Solution: choosing the biaxial strain in the (001) plane that gives TaW (Cmmm) its wanted volume per atom

Sought is the biaxial strain in the (001) plane that brings the volume per atom of TaW (Cmmm) to 17.241 Å³, to within 0.030 Å³, as calculated with PET-OMat-S in UPET. Runs can be done only at -1.2, 0, +1.2 and +2.4 %.

Starting at -1.2 %, the result is 16.896 Å³. So far the result is too low, and stretching a crystal usually gives it more volume. This points to +1.2 % as the next setting. It gives 17.255 Å³. The search therefore ends here, after two runs, with a result close enough to 17.241 Å³.